# A search over pressure for a target volume per atom in CsPbI2Br (P4/mmm)

This protocol describes a search for the pressure at which the volume per atom of CsPbI2Br (P4/mmm) equals 42.8 Å³ within 0.4 Å³. All runs use LDA in VASP 6.6.1. Keep in mind that calculations are possible at 0, 1, 2 and 4 GPa and at no other settings.

The first run, at 2 GPa, gives 40.7 Å³.

Known from physics: pressure lowers the volume per atom. With the current value too low, the search moves to 0 GPa and obtains 43.9 Å³.

Drawing a straight line through the last two results, we expect the target near 0.7 GPa. The closest setting we can use is 1 GPa. It gives 42.1 Å³.

Result of the search: no setting found. Neighbouring settings 0 GPa and 1 GPa give values on either side of the target of 42.8 Å³, and both are outside the tolerance. Closest setting: 1 GPa, at 42.1 Å³. Linear estimate for the target: about 0.6 GPa.